**Finding the strain along [100] under uniaxial stress that gives Sc3CoBC3 (Cm) a target density of states near the Fermi level**

At which strain along [100] under uniaxial stress does the density of states near the Fermi level of Sc3CoBC3 (Cm) come to 0.483 states/eV per atom, within 0.004 states/eV per atom? Calculations with PBE in Quantum ESPRESSO 7.5 answer the question. For this question, the data set offers runs at -1.5, -0.75, 0, +0.75 and +1.5 % and nowhere else.

A first run at 0 % returns 0.459 states/eV per atom.

Too low, but one run leaves the direction unknown. We therefore run at +0.75 %, which yields 0.438 states/eV per atom.

From a linear estimate through the last two points, the target lies near -0.86 %. We take -0.75 %, the nearest setting, and get 0.481 states/eV per atom.

That meets the target: at -0.75 %, the result is 0.481 states/eV per atom.